Finding a target minimum direct gap among crystals of space group I-4

Which of 12 crystals of space group I-4 has a minimum direct gap of 0.837 eV, within 0.100 eV? This is answered by calculating the minimum direct gap of one candidate at a time, with HSE06 in VASP. The table below lists the mean nearest-neighbour distance of each candidate, taken from earlier calculations.

```
candidate    mean nearest-neighbour distance (Å)
CuAgHgSiS4                                 2.269
ZnAgSbO4                                   1.967
CdCuAgSiTe4                                2.616
In4SeC2S                                   2.300
ZnAgPO4                                    1.720
MgAg2SiTe4                                 2.631
AlGaAg2Se4                                 2.470
SiSnPb2P4                                  2.450
Al2CuAuSe4                                 2.432
AlGaAu2Se4                                 2.462
Cu2ZnSnS4                                  2.343
ZnAgAsO4                                   1.833
```

Among crystals of space group I-4, earlier results suggest that the minimum direct gap mostly falls as the mean nearest-neighbour distance rises. The search uses this to choose the next candidate.

The search starts with Cu2ZnSnS4, whose minimum direct gap turns out to be 1.485 eV.

Too high, so the next choice is AlGaAu2Se4, whose mean nearest-neighbour distance is larger (2.462 Å). The result is 0.762 eV.

It matches the target of 0.837 eV, so the search ends here.